For TiCoGe (P-62m), the task is to locate the biaxial strain in the (0001) plane that gives a net spin moment per atom of 0.136 μB, with a tolerance of 0.007 μB. The runs are done with PBEsol in GPAW 26.7.0. We cannot choose the setting freely, because runs are possible only at -0.8, 0, +0.8 and +1.6 %.

A first calculation at 0 % yields 0.048 μB.

We are below the target, and with only one run the way forward is not clear. At +1.6 % the value is 0.135 μB.

This result is close enough to the target of 0.136 μB, and the search stops after two runs.